## Locating the share of In replaced by Al at which In5Sb2P3 (Cm) attains a given mean nearest-neighbour distance

The aim was to find the share of In replaced by Al for which In5Sb2P3 (Cm) has a mean nearest-neighbour distance of 2.437 Å, to a tolerance of 0.003 Å. Calculations were carried out with r2SCAN in VASP. Runs are available at 0, 40, 60, 80 and 100 % and at no other settings.

At 40 %, the initial run gave a value of 2.491 Å. The value is too high, and one point alone does not indicate the direction of the trend. A second run at 80 % gave 2.445 Å. The change was in the correct direction but insufficient, and we therefore proceeded to 100 %, which yielded 2.431 Å. Although the target of 2.437 Å is bracketed by the results for 80 % and 100 %, two neighbouring settings, neither lies within the tolerance, so the search stops without a match. The closest result is 2.431 Å, obtained with 100 %. Interpolating linearly, the target would be reached at roughly 91 %.